### Target band gap: a search through crystals that contain gallium

Among 12 crystals that contain gallium, one with a band gap of 1.6 eV is sought. The tolerance is 0.1 eV. Calculations use r2SCAN+rVV10 in the unnamed plane-wave code and cover one candidate per run.

The following table gives the formation energy of the candidates. These values come from earlier calculations.

| candidate | formation energy (eV/atom) |
|---|---|
| Y3GaInN5 (R3m) | −1.23 |
| Al3GaInAs5 (R3m) | −0.51 |
| GaBP2 (P-3m1) | 0.25 |
| Al4GaP5 (Imm2) | −0.69 |
| ScAlGa2O6 (P1) | −2.82 |
| GaIn5As2P4 (P1) | −0.37 |
| AlGa6InSb6As2 (Imm2) | −0.21 |
| Ga3O4 (Fd-3m) | −1.83 |
| AlGa4In3P8 (Pm) | −0.46 |
| Ga2InAsP2 (Cc) | −0.43 |
| Ga2BrN (P-6m2) | −0.27 |
| Sc4GaN5 (C2/m) | −1.83 |

Guide for the search: earlier results for crystals that contain gallium. In these, the band gap is mostly smaller where the formation energy is higher. The first candidate is ScAlGa2O6. Its band gap comes out as 3.8 eV. The value lies above the target. So the next candidate should have a higher formation energy. Y3GaInN5 is chosen, at −1.23 eV/atom. Its result is 1.6 eV. The tolerance is met. This crystal is the result of the search.